Target for ZnCu2GeSe4 (I-42m): a volume per atom of 22.237 Å³, within 0.040 Å³. I vary the biaxial strain in the (100) plane and calculate each setting with CAM-B3LYP in the unnamed code. My calculations are restricted to -1, 0, +1 and +2 %, so the answer has to come from those runs.

Run 1, at 0 %, gives 22.325 Å³.

Stretching a crystal usually gives it more volume. With the current value too high, that points me to -1 %, and the run there gives 22.122 Å³.

Neither -1 % nor 0 % gets within the tolerance of the target, although 22.237 Å³ lies between their results and no setting lies between them. I record 0 % as closest, at 22.325 Å³. By linear interpolation, 22.237 Å³ would be reached at about -0.4 %.